**Finding the biaxial strain in the (001) plane at which Hf2NiRu (P4/mmm) reaches a target density**

The question addressed here is the biaxial strain in the (001) plane needed for the density of Hf2NiRu (P4/mmm) to reach 12.716 g/cm³ within 0.020 g/cm³. It is answered by PBE calculations run in SIESTA. Calculations are available only at -1, 0, +1 and +2 %.

At 0 %, the starting point, the value is 12.852 g/cm³.

It is known that stretching a crystal usually lowers its density. Given a result that is too high, the search continued with +2 %, which gave 12.612 g/cm³.

A linear estimate from the last two runs places the target near +1.1 %. The closest setting that can be used is +1 %, and it yields 12.726 g/cm³.

With this result inside the tolerance, the search is complete.